The question is which of 12 crystals that contain gallium reaches a band gap of 6.646 eV, with a tolerance of 0.100 eV. mBJ calculations in VASP test one candidate at a time. The structures used here had earlier been relaxed with PBEsol. The mean atomic mass of each candidate is already known:

```
candidate	mean atomic mass (u)
AlGaBN3 (P3m1)	24.92
Ti2GaCuO6 (R3)	32.50
GaCd2AgO4 (P2/m)	58.30
Al2GaBAs4 (P-42m)	54.27
GaIn3As2P2 (Pm)	78.25
Al3GaO6 (R3)	24.67
Al2GaAsP2 (I-4m2)	43.43
Al2GaAs2P (P3m1)	50.75
Sc5GaInN7 (Cm)	36.24
GaTlAsP (Pmm2)	95.00
AlGaIn2O6 (Cm)	42.23
SrGaGeH (P3m1)	57.75
```

For crystals that contain gallium, earlier results show that the band gap is mostly smaller when the mean atomic mass is higher, so the next candidate is chosen with that in mind. First up is GaCd2AgO4, with a result of 0.633 eV. That is too low, so a crystal with a lower mean atomic mass comes next: Al3GaO6, with 24.67 u. It gives 6.704 eV. It is therefore the crystal that was sought, and no further candidates need checking.